# Tuning the mean nearest-neighbour distance of Al3In3As2P4 (Cm) by biaxial strain in the (010) plane

Calculations with PBEsol in VASP are used to find the biaxial strain in the (010) plane that brings the mean nearest-neighbour distance of Al3In3As2P4 (Cm) to 2.416 Å, within 0.001 Å. Calculations can be done at -0.8, 0, +0.8 and +1.6 % and at no other setting.

At 0 %, the first run gives 2.425 Å. It is known that stretching a crystal usually moves its atoms apart. With the current value too high, the search continues at -0.8 %, which yields 2.416 Å. This agrees with 2.416 Å to within the tolerance, and the search is complete.